At which biaxial strain in the (0001) plane does the mean nearest-neighbour distance of BN (P6_3/mmc) come to 1.441 Å, within 0.002 Å? The question is addressed by calculations with GFN1-xTB, carried out in tblite. Calculations are available only at -1.5, -0.75, 0, +0.75 and +1.5 %, so the question can be answered only for these settings.

The search begins at 0 %, where the result is 1.446 Å.

Given that stretching a crystal usually moves its atoms apart, and that the present value is too high, the setting -0.75 % follows. Its result is 1.435 Å. The target 1.441 Å falls between the results for -0.75 % and 0 %, which are adjacent settings. Both miss the tolerance. Closest: 0 %, at 1.446 Å. A straight line between the two results crosses the target near -0.34 %.